The aim is to find the biaxial strain in the (10-10) plane at which ScTlS2 (P6_3/mmc) has a density of 5.347 g/cm³ to within 0.010 g/cm³. Each run is a PBE calculation in VASP. Only -1.2, 0, +1.2 and +2.4 % can be used as settings for the runs.

We start at −1.2 % and obtain 5.621 g/cm³. The current value is too high. It is known that stretching a crystal usually lowers its density. Accordingly, +1.2 % comes next and yields 5.442 g/cm³.

The last two runs, joined by a straight line, point to about +2.5 %. At +2.4 %, the nearest setting available, the result is 5.353 g/cm³. This meets the target within the tolerance, which ends the search.